# Setting the band gap of CsPbI3 (cubic perovskite) through the pressure

This section describes how I searched for the pressure at which the band gap of CsPbI3 (cubic perovskite) equals 0.873 eV within 0.030 eV, with calculations at the PBEsol level in VASP. Only 0, 1, 2 and 4 GPa can be used as settings.

Starting at 0 GPa, I obtain 1.204 eV.

First run: an extreme setting, and the value is too high. There is nothing further out in that direction, so the search moves the other way. 1 GPa gives 1.021 eV.

Drawing a straight line through the two most recent results puts the target at roughly 1.8 GPa. The nearest setting I can use is 2 GPa. It gives 0.856 eV.

The value is within the tolerance, so the search was complete after three runs.